At which biaxial strain in the (001) plane does the volume per atom of ZrHfTi2Si4 (Pm) reach 16.27 Å³, within 0.03 Å³? We answer this with a series of PBEsol calculations in VASP 6.6.1. Because the runs could be performed only at 0, +1.2, +2.4 and +3.6 %, the search for the wanted value is restricted to these settings.

We begin at 0 %, which yields 15.83 Å³. The value so far was too low. Because stretching a crystal usually gives it more volume, the next run used +1.2 %, which gave 16.05 Å³. Following a linear estimate of about +2.4 % from the last two runs, we take the closest available setting, +2.4 %, which gives 16.28 Å³. The result falls within the tolerance, which ends the search after three runs.